At which biaxial strain in its plane does the minimum direct gap of InBiBr6 (single layer) reach 4.839 eV, within 0.006 eV? Calculations with GLLB-SC in GPAW can answer this. The crystal structures were relaxed beforehand with a different method, PBEsol. Runs were possible at a fixed set of settings only. These were 0, +1.2, +2.4 and +4.8 %.

A first calculation at 0 % gives 4.769 eV. A value that is too low at an end of the range leaves just one direction to go. So the search moves to +1.2 %. This run gives 4.823 eV. Right direction, too small a step. At +2.4 %, further on, the result is 4.853 eV. So the search stops here. The results for +1.2 % and +2.4 %, which are neighbours, enclose 4.839 eV. Still, neither is within the tolerance. The closer result belongs to +2.4 %: 4.853 eV. A straight line between the two would meet the target at about +1.8 %.